**Searching crystals of space group F-43m that contain sulfur for a given volume per atom**

Task: search 11 crystals of space group F-43m that contain sulfur for a volume per atom of 21.03 Å³ within 0.20 Å³, running PBEsol in GPAW 26.7.0 for one candidate at a time. The candidates, with their known mean atomic mass:

| candidate | mean atomic mass (u) |
|---|---|
| LiLu4GaS8 | 73.79 |
| Co4NiCuS8 | 43.89 |
| LiLu4AlS8 | 70.73 |
| CdHgS2 | 94.28 |
| Zn8SeS6O | 50.65 |
| Au8S | 178.65 |
| V4GaS8 | 40.77 |
| ReTeS | 115.29 |
| InMo4S8 | 58.08 |
| Cr4AlCuS8 | 39.64 |
| MgSc4ZnS8 | 37.57 |

Earlier results for crystals of space group F-43m that contain sulfur show that a higher mean atomic mass mostly goes with a larger volume per atom. This guides the choice. We start with MgSc4ZnS8: 20.60 Å³. The result is below the target, so we move to a higher mean atomic mass and take Co4NiCuS8, at 43.89 u. Result: 14.27 Å³. With Co4NiCuS8, the result departs from the target despite the rule of thumb. Mean atomic mass is therefore not everything, and we proceed. Since the value is too low, ReTeS follows, its mean atomic mass being higher at 115.29 u. It yields 20.90 Å³. This is the crystal sought, found after three runs.